This section follows a search for the share of Se replaced by Te that brings the lattice parameter a of SnSe2 (CdI2 type) to 4.016 Å, with a tolerance of 0.030 Å, based on rVV10 runs in the unnamed code. Runs are available at 0, 16.7, 50, 83.3 and 100 % and at no other settings, which means the setting in question can only be one of these.

Starting at 50 %, the calculation gives 4.240 Å.

As the result is too high and the direction of change is not yet known, the next run is placed at 100 %, which yields 4.459 Å.

Since the result moved away from the target, the search turns to the other side, at 0 %, where the value is 3.935 Å.

From a straight line through the last two runs, the target should be reached at about 15 %. The next run is therefore made at 16.7 %, the nearest setting available, and gives 4.002 Å.

Since the value is within the tolerance, the search ends at this run, having used four runs in total.

For reference, the runs discussed so far are listed below in chronological order.

```
share replaced (%),a (Å)
50,4.240
100,4.459
0,3.935
16.7,4.002
```